Using PBEsol in the unnamed plane-wave code, we look for the share of Ga replaced by Ni that brings the lattice parameter a of Ga2O3 (C2/m) to 12.1238 Å, with a tolerance of 0.0060 Å. The available settings are limited to 0, 8.33, 12.5 and 25 %.

We start at 8.33 % and get 12.1377 Å.

Since the value is too high and one run shows no direction, we add a run at 12.5 %. It comes out at 12.1063 Å.

The search ends without a match. The target of 12.1238 Å falls between the results of the neighbouring settings 8.33 % and 12.5 %, yet both miss it by more than the tolerance. Of the two, 8.33 % comes closest with 12.1377 Å. Drawing a straight line between them puts the target at about 10.2 %.